# Finding a match for a given volume per atom in crystals of space group P4mm that contain platinum

Search among 12 crystals of space group P4mm that contain platinum for a volume per atom of 12.714 Å³, tolerance 0.200 Å³. Method: MACE-MPA-0 in MACE 0.3.16, one candidate per run. For every candidate, the mean atomic mass is known in advance. It is given below.

| candidate | mean atomic mass (u) |
|---|---|
| PtIrRu3Si5 | 83 |
| Au3Pt3W2 | 193 |
| Ti3Ta2CuPt4 | 135 |
| Ti2ZnPt | 89 |
| FeNi2Pt | 92 |
| Zr2ZnPt | 111 |
| Hf2ZnPt | 154 |
| MnFePdPt | 103 |
| Fe2Co2Ni3Pt | 75 |
| MnFeNi3Pt3 | 109 |
| VPtRu3Si5 | 69 |
| Al5NiPt2Ru2 | 79 |

For crystals of space group P4mm that contain platinum, earlier results show a trend: those with a higher mean atomic mass mostly have a larger volume per atom. The search uses this.

Run 1 is MnFeNi3Pt3. The volume per atom comes out at 13.406 Å³. Too high, so we look for a lower mean atomic mass. MnFePdPt has 103 u. It gives 14.725 Å³. MnFePdPt breaks the rule of thumb. Its result is further from the target, so the mean atomic mass alone is not enough. The search continues. Since the value is too high, the next candidate should have a lower mean atomic mass. I take VPtRu3Si5 (69 u), which yields 12.889 Å³. This is the crystal that was looked for. The search ends after three runs.